Problem: at which pressure does the density of SiC (R3m) reach 3.250 g/cm³, to within 0.005 g/cm³? We answer this with r2SCAN calculations in VASP. Keep in mind that calculations are available only at 0, 2, 4, 6 and 8 GPa, so the answer has to be one of these settings.

A first run at 0 GPa gives 3.224 g/cm³. So far the result is too low. Recall that pressure raises the density. Following that, we try 2 GPa next and obtain 3.252 g/cm³. The target is met within the tolerance, and the search is complete.